For PbS (rock salt), we search for the pressure that gives a lattice parameter a of 5.856 Å, with a tolerance of 0.006 Å. The calculations use PBEsol in Quantum ESPRESSO 7.5. The available settings are 0, 1, 2 and 3 GPa. Nothing in between can be computed.

The first setting is 0 GPa, which gives 5.898 Å. We know that pressure usually shortens the lattice parameters. With the current value too high, that points towards 1 GPa, and the run there gives 5.867 Å. Still short of the target, though moving the right way. At 3 GPa, further along, the result is 5.807 Å. The runs at 1 GPa and 3 GPa bracket the target. We go to 2 GPa, between them, and get 5.837 Å. The search ends without a match. The results for 1 GPa and 2 GPa, which sit next to each other, bracket the target of 5.856 Å, yet both miss it by more than the tolerance. 1 GPa is closer, at 5.867 Å, and a linear estimate puts the target at about 1.4 GPa.